For Al5InN6 (P3m1), we want the pressure that gives a static permittivity of 8.57 within 0.04. Calculations with PBEsol in VASP 6.6.1 settle this. Only the settings 0, 5, 10, 15 and 20 GPa are available for runs.

The first run, at 5 GPa, gives 9.15. This is too high, and one run does not tell us which way to go. A second run at 10 GPa gives 8.92. Still short of the target, so we move on to 20 GPa, which gives 8.56. This result is close enough to 8.57, so we stop here. Interpolation between the runs gives about 19.72 GPa for exactly 8.57.